The question here is at which biaxial strain in the (010) plane the band gap of Si3SnO8 (C2/m) reaches 2.986 eV, within 0.020 eV. It is answered with WC calculations in GPAW. Before these calculations, each structure was relaxed with PBEsol. Calculations for this entry are available only at -2, -1, 0, +1 and +2 %.

At +2 %, the starting point, the calculation yields 2.896 eV.

The opening run sat at the end of the available range and fell short of the target. Only one direction is left to try, so +1 % follows, with a result of 2.989 eV. With this the result falls inside the tolerance, so no further runs are needed.